# Determination of the biaxial strain in the (10-10) plane at which RbSbF6 (R-3) attains a specified density

Which biaxial strain in the (10-10) plane gives RbSbF6 (R-3) a density of 4.18 g/cm³, to a tolerance of 0.01 g/cm³? Runs with PBEsol in VASP settle the question. Only the settings -2.4, -1.2, 0, +1.2 and +2.4 % may be used for the runs.

The search begins at -1.2 %, which gives 4.12 g/cm³.

The last value was too low, and stretching a crystal usually lowers its density. Accordingly, -2.4 % is tried next and yields 4.18 g/cm³. The result meets the target within the tolerance, and the search stops here, after two runs.